# Screening films with (110) faces for a target electron affinity

We search 8 films with (110) faces for a crystal whose electron affinity is 2.8 eV to within 0.1 eV. Each candidate is calculated separately with optB88-vdW, using SIESTA 5.4.2. Earlier calculations provide the band gap of all candidates, listed here.

```
candidate      crystal structure                     film  band gap (eV)
CdSnP2(110)                I-42d                    8.3 Å          0.864
Si(110)                  diamond          7.7 Å, H-capped          1.356
CdTe(110)                      –  14 Å, Te at the surface          1.128
SiC(110)             zinc blende          6.2 Å, H-capped          2.644
ZrSnS4(110)                 Imma                    7.7 Å          0.655
Cd3Te2Se(110)                  –  14 Å, Se at the surface          0.956
Cd3Te2S(110)                   –   14 Å, S at the surface          0.822
LiCl(110)              rock salt                    3.6 Å          5.428
```

Among films with (110) faces, a larger band gap has mostly gone with a smaller electron affinity in earlier results. This guides which candidate to try next. The search begins with ZrSnS4(110), for which the electron affinity is 5.5 eV. This is too high, so we move to a crystal with a larger band gap: LiCl(110), with 5.428 eV. It gives 1.6 eV. Because the last result is too low, the next choice is Si(110), a crystal with a smaller band gap (1.356 eV). It gives 3.7 eV. A linear estimate from the last two results places the target near a band gap of 3.101 eV. The nearest remaining candidate is SiC(110) (2.644 eV), which yields 2.8 eV. This matches the target of 2.8 eV within the tolerance, so this crystal is the one we were looking for, found after four runs.